### Tuning the transverse strain of CsSnIBr2 (Amm2) by changing the strain along [001] under uniaxial stress

The task: find the strain along [001] under uniaxial stress at which CsSnIBr2 (Amm2) has a transverse strain of -0.39 %, give or take 0.07 %. Calculations with PBEsol, run in VASP 6.6.1, will answer it. In this tutorial, the only settings we can run are -2, -1, +1 and +2 %.

The first calculation, at -2 %, gives 0.68 %.
So far the value is too high. Since a crystal that is stretched in one direction usually shrinks across it, the next setting should lie on the side this points to, so we try +1 %. It gives -0.34 %.
We are now within the tolerance, which ends the search after two runs.